## Screening chlorine-doped crystals for a given change in volume per atom

The search looks among 11 chlorine-doped crystals for one with a change in volume per atom of 3.66 %, within 0.20 %. Each candidate is calculated in turn with MACE-MPA-0 in MACE 0.3.16. The table lists the candidates with their distance to the site's neighbours. The values come from earlier calculations.

```
candidate,crystal structure,defect,mean distance to neighbours (Å)
ZrHf5N6,P2/m,"Cl-doped, cell of 24 atoms",2.4742
Cd3TeSeS,P3m1,"Cl-doped, cell of 36 atoms",2.9475
Mg4TeSe3,P-43m,"Cl-doped, cell of 32 atoms",2.8386
PbSe,rock salt,"Cl-doped, cell of 32 atoms",3.2108
SnO2,P4_2/mnm,"Cl-doped, cell of 24 atoms",2.4731
La4Se3S,Pm-3m,"Cl-doped, cell of 32 atoms",3.1963
SrLi2Nb2O7,Cmcm,"Cl-doped, cell of 24 atoms",2.5621
Mg2InCuS4,I-42m,"Cl-doped, cell of 32 atoms",2.8286
TiN,rock salt,"Cl-doped, cell of 32 atoms",2.3430
ZrSeS,Imma,"Cl-doped, cell of 24 atoms",2.7698
HfTi3O8,C222,"Cl-doped, cell of 36 atoms",2.4654
```

The search was guided by earlier results for chlorine-doped crystals. In these, the change in volume per atom is mostly smaller where the distance to the site's neighbours is larger. The first calculation, for Cl-doped ZrHf5N6, gives 3.45 %. This lies below the target. A smaller distance to the site's neighbours is needed. Cl-doped HfTi3O8 has 2.4654 Å and gives 2.71 %. The result for Cl-doped HfTi3O8 goes against the rule of thumb. It lies further from the target. Factors other than the distance to the site's neighbours matter as well. The search goes on. Since the result falls short of the target, I choose Cl-doped TiN, with a smaller distance to the site's neighbours of 2.3430 Å. It yields 3.63 %. Cl-doped TiN meets the target with 3.63 %. The search took three runs.